### Finding a crystal with a given transverse speed of sound among crystals of four elements

The question was which of 11 crystals of four elements has a transverse speed of sound of 1.50 km/s, within 0.08 km/s. The transverse speed of sound was calculated with MACE-MPA-0 in MACE, for one candidate at a time. Listed below is the mean nearest-neighbour distance of each candidate, taken from earlier calculations.

```
candidate	structure	mean nearest-neighbour distance (Å)
YCuTeO	P3m1	2.2808
AlGaPN	R3m	2.0508
Li2TaSbO6	R3	1.9885
HfNbCN	P4/mmm	2.2551
La2TiPbO6	R-3	2.1246
TaCo3Ru3Mo	P4mm	2.6160
Al8NiRhIr2	C222	2.5207
In8Sb3As3P2	P3m1	2.6873
Hf2GeSnO8	Cmmm	1.9987
CoNi2AuGe4	Pm	2.3921
CuAgSb2Se4	Pmn2_1	2.5376
```

For crystals of four elements, a larger mean nearest-neighbour distance has been found in earlier results to go mostly with a lower transverse speed of sound. The choice was guided by this. The search was started with YCuTeO, which gave 1.77 km/s. The result exceeded the target, and CoNi2AuGe4, whose mean nearest-neighbour distance was 2.3921 Å, was chosen for its larger mean nearest-neighbour distance. It gave 2.12 km/s. For CoNi2AuGe4, the result went the wrong way, which shows that the mean nearest-neighbour distance does not decide everything. The search was continued from there. To bring the result down, CuAgSb2Se4 was taken next, as its mean nearest-neighbour distance of 2.5376 Å is larger. It gave 1.47 km/s. With this value the target of 1.50 km/s is reached within the tolerance, and this crystal was taken as the answer after three runs.